Finding a match for a given shear modulus in crystals that contain aluminium

Which of these 15 crystals that contain aluminium has a shear modulus of 54.01 GPa, within 4.00 GPa? We calculate the shear modulus one candidate at a time, using PBEsol in the unnamed plane-wave code.

From earlier calculations, the formation energy of every candidate is known. It is listed below.

| candidate | structure | formation energy (eV/atom) |
|---|---|---|
| Al4PN3 | P-43m | -0.963 |
| Al2CuRh3 | P4/mmm | -0.721 |
| BaMgAl3 | I-4m2 | -0.201 |
| ScAl3C3 | P-6m2 | 0.270 |
| Al3NiCuIr | P4mm | -0.613 |
| Li2VAlO4 | Pmmn | -2.401 |
| Sc3AlInN5 | R3m | -1.402 |
| TiAl4Mo | C2/m | -0.318 |
| AlIn4As5 | R3m | -0.225 |
| Al2SbAs | R3m | -0.243 |
| TaVAl6 | P4/mmm | -0.299 |
| Ti3AlCu2 | P4/mmm | -0.192 |
| Y3Sc4AlN8 | Pmmm | -1.764 |
| TiNbAl6 | P4/mmm | -0.418 |
| YAl4N5 | I4/mmm | -1.192 |

The choice follows a trend seen in earlier results. For crystals that contain aluminium, those with a higher formation energy mostly have a lower shear modulus.

TaVAl6 is calculated first and gives 107.60 GPa. The result is above target. We move to a higher formation energy and pick ScAl3C3 (0.270 eV/atom). Result: 21.66 GPa. A linear estimate puts the target at about 0.056 eV/atom in formation energy. The nearest candidate left is Ti3AlCu2, with -0.192 eV/atom. Result: 55.12 GPa. The target was 54.01 GPa. This crystal meets it, so the search stops.